We look among 12 crystals that contain germanium for one with a volume per atom of 16.77 Å³, within 0.70 Å³. The volume per atom is calculated with PBE in VASP, one candidate after another. For every candidate we already know the mean atomic mass, as given in the following table.

```
candidate        mean atomic mass (u)
RbGe2 (I4/mmm)                     77
GeF5 (Cmmm)                        28
PtGe (P2_13)                      134
Sc2GeTe4 (C2/m)                    96
Si2Ge (P2_1/m)                     43
Ge2Sb2S (P-3m1)                    84
Si5Ge7 (P1)                        54
NiGe3 (P4/mmm)                     69
CaGe4N (P-6m2)                     57
SiGe2N (P-6m2)                     47
NiGe3O4 (I-43m)                    43
Ge2Se3 (R-3m)                      76
```

Among crystals that contain germanium, a higher mean atomic mass mostly goes with a larger volume per atom, as earlier results show. This tells us which candidates to try first. Starting with NiGe3O4, we obtain a volume per atom of 12.14 Å³. Too low. Following the rule of thumb, we move to a higher mean atomic mass and calculate NiGe3 (69 u), which gives 17.18 Å³. This is close enough to the target of 16.77 Å³, so this is the crystal we set out to find.